For InTe (rock salt), the pressure that gives a density of 6.58 g/cm³, within 0.03 g/cm³, is sought with PET-OMat-S calculations in UPET 0.3.1. Runs can be made at 0, 1, 2, 3 and 4 GPa and at no other settings.

Starting at 0 GPa gives 6.46 g/cm³.

Because pressure raises the density, a value that is too low points to 1 GPa. That setting gives 6.59 g/cm³. That meets the target of 6.58 g/cm³ within tolerance. The search stops here, after two runs.